At which biaxial strain in the (100) plane does the minimum direct gap of ZnGeN2 (Pna2_1) reach 1.68 eV, within 0.01 eV? This is answered here by calculations with PBE in VASP. For reference, the available settings are -1.5, -1, -0.5 and 0 %, and no others.

The search starts at 0 %, with a result of 1.62 eV.

Since the first run already used the outermost setting and fell short, only one side of the range is left to try. With -0.5 %, the value comes out at 1.68 eV. This lies within the tolerance, so the search ends after two runs.